Target mean nearest-neighbour distance among crystals of space group Pm

Sought is a crystal among 14 crystals of space group Pm whose mean nearest-neighbour distance is 1.920 Å (within 0.040 Å). Candidates are calculated one after the other with LDA, using CP2K 2026.2. Known values of mean atomic mass for all candidates are given in the following table.

| candidate | mean atomic mass (u) |
|---|---|
| Sc2GaInN4 | 41 |
| AlGaIn2AsN3 | 55 |
| Sn2Pb6TeSe7 | 135 |
| AlGa5N6 | 38 |
| CoNi3Si3Ge | 49 |
| Mo4Se3S5 | 65 |
| InFeH2Se4 | 61 |
| MgGaInSnN4 | 48 |
| AlGa2InSb4 | 96 |
| TiMoTe2Se2 | 93 |
| Sn2Sb4Te5S3 | 104 |
| Zn2CdHgSe3S | 89 |
| Si3GeSn2N8 | 36 |
| In6As4PN | 86 |

Previous calculations on crystals of space group Pm mostly show a larger mean nearest-neighbour distance for those with a higher mean atomic mass. The search was guided accordingly.

The first candidate is CoNi3Si3Ge, for which 2.246 Å is obtained.

With the result above the target, Si3GeSn2N8 is calculated next, as its mean atomic mass of 36 u is lower. This yields 1.774 Å.

The linear estimate from the last two results is a mean atomic mass of about 40 u. The remaining candidate nearest to that is Sc2GaInN4, at 41 u, and it gave 2.016 Å.

The value lies above the target, and a candidate with a lower mean atomic mass is taken: AlGa5N6 (38 u), which gives 1.915 Å.

This crystal is therefore the one that was sought, and the search ends after four runs.